Among 14 crystals of space group R-3m, we calculate the maximum zone-centre phonon frequency without LO shift of one candidate at a time with MACE-MPA-0 in MACE, looking for one within 20.0 cm⁻¹ of 235.1 cm⁻¹. To guide the search, the mean atomic mass of each candidate is listed below:

```
candidate   mean atomic mass (u)
Ni3IrSi8                      49
TiAl3Co3W                     61
Al5Ni2                        36
AgRu                         104
Ga3AlN4                       37
MgZrN2                        36
LaZrN2                        65
Y4CdAgHg2                    122
HfTiC2                        63
Co3PtSiS2                     66
MgZr4O8                       40
Ti4VN5                        31
Li4AlAgPd2                    47
ZrCr4N5                       37
```

Among crystals of space group R-3m, a higher mean atomic mass has mostly gone together with a lower maximum zone-centre phonon frequency without LO shift in earlier results. That helps decide which candidate to try. The search begins with TiAl3Co3W, giving 394.0 cm⁻¹. The result is above the target, so we turn to a crystal with a higher mean atomic mass, namely Co3PtSiS2 (66 u), which gives 336.7 cm⁻¹. That is too high, so the next pick has a higher mean atomic mass: AgRu, at 104 u. It gives 160.7 cm⁻¹. After three runs, the search comes up empty. Going by the results so far and the rule that guided the search, the crystal we want should have a mean atomic mass between 66 u and 104 u, yet none of the remaining candidates falls in that window. The closest result was that of AgRu, at 160.7 cm⁻¹.